Searching among crystals of space group Pm for a target mean nearest-neighbour distance

Which of 10 crystals of space group Pm has a mean nearest-neighbour distance of 2.593 Å, to within 0.030 Å? To answer this, the mean nearest-neighbour distance is calculated with PET-MAD-S 1.6+D3(BJ) in UPET for one candidate at a time. Known values of the mean atomic mass for all candidates are collected in the table below.

| candidate | mean atomic mass (u) |
|---|---|
| Bi3SbTe3S3 | 122.8 |
| ScAlB2N4 | 18.7 |
| ScGa2InN4 | 44.4 |
| AlGa3SbAs2P | 67.3 |
| HfSi3GeSnN8 | 40.4 |
| Ga2In2SbAsP2 | 78.5 |
| GaInS2 | 62.2 |
| Sb8Te3Se2S7 | 87.0 |
| GaInSe2 | 85.6 |
| GaInTe2 | 109.9 |

Previous results for crystals of space group Pm indicate that the mean nearest-neighbour distance is mostly larger where the mean atomic mass is higher. This relation informs the selection. The first calculation, for GaInS2, gives a mean nearest-neighbour distance of 2.367 Å. Since the value falls short of the target, the next candidate should have a higher mean atomic mass. The choice falls on Ga2In2SbAsP2 (78.5 u), which gives 2.451 Å. On a linear estimate, the target should be met at a mean atomic mass near 106.1 u. GaInTe2, with a mean atomic mass of 109.9 u, is the nearest of the remaining crystals and gives 2.642 Å. To lower the result, the search moves to a lower mean atomic mass, selecting Sb8Te3Se2S7 (87.0 u). The value obtained is 2.583 Å. With this value, the crystal meets the target of 2.593 Å and the search is complete after four runs.